Finding the strain along [100] under uniaxial stress that gives ZnAuP3 (C2/m) a chosen density

The question is at which strain along [100] under uniaxial stress the density of ZnAuP3 (C2/m) reaches 6.65 g/cm³, within 0.01 g/cm³. Calculations with PBEsol in VASP 6.6.1 are used to answer it. The accessible settings are limited to -3, -1.5, 0, +1.5 and +3 %.

Starting at 0 %, the calculation returns 6.58 g/cm³. Because stretching a crystal usually lowers its density, the search can respond to a value that is too low in a definite way. It continues with -1.5 %. That run gives 6.62 g/cm³. The last two runs define a straight line that meets the target at roughly -2.6 %. The setting -3 % lies closest to this. It gives 6.66 g/cm³. This meets the target of 6.65 g/cm³ within the tolerance. Three runs were needed in total.